Our aim is to find the pressure at which Rb2S (antifluorite) has a density of 3.223 g/cm³, within 0.020 g/cm³. To this end we carry out a series of PBE+D3(BJ) calculations in Quantum ESPRESSO 7.5. The only settings at which we can run the calculation are 0, 1, 2 and 3 GPa.

The search opens with a run at 0 GPa, which gives 2.946 g/cm³. We know that pressure raises the density. With the current value too low, this points us toward 1 GPa, and the run there gives 3.100 g/cm³. A linear estimate from the last two runs places the target near 1.8 GPa. The nearest setting we can use is 2 GPa, and there the calculation gives 3.233 g/cm³. This meets the target of 3.223 g/cm³ within the tolerance, which brings the search to an end.